**Screening crystals of three elements for a target mean nearest-neighbour distance**

Of 15 crystals of three elements, the aim was to identify one with a mean nearest-neighbour distance of 3.060 Å, to within 0.050 Å. The mean nearest-neighbour distance was obtained with PET-OMAD-S in UPET, candidate by candidate. The search made use of the mean atomic mass, known for every candidate, as listed in the following table.

```
candidate                  mean atomic mass (u)
Pd4SiGe3 (R3)                              84.0
Al7GaN8 (Cm)                               23.2
In2Bi3Sb (P-6m2)                          163.1
HfTiO4 (P-42_1m)                           48.4
AlGaRu2 (Heusler)                          74.7
Pb8TeSe7 (C2/m)                           146.1
Ta3AlC2 (P6_3/mmc)                         99.0
Sr5Ge3H (I4/mcm)                           73.0
LiZnF3 (cubic perovskite)                  25.9
Cd5Te3Se2 (I-4m2)                         110.3
Sc3Rh2Ru (P-3m1)                           73.6
Ca2BrCl3 (P-6m2)                           44.4
CsNa3I4 (Pm-3m)                            88.7
ZrHfO4 (C2/m)                              55.6
CsIn4Se3 (P4/mmm)                         103.6
```

Among crystals of three elements, earlier results had shown that a higher mean atomic mass was mostly accompanied by a larger mean nearest-neighbour distance. I used this to choose the next candidate.

Starting with Pd4SiGe3, the mean nearest-neighbour distance was found to be 2.552 Å. To bring the value up, the search moved to a higher mean atomic mass: Cd5Te3Se2, with 110.3 u, gave 2.716 Å. This was too low, so a crystal with a higher mean atomic mass was tried next: Pb8TeSe7, with a mean atomic mass of 146.1 u. It gave 3.054 Å. The search therefore ended with this crystal, which came within the tolerance of the target.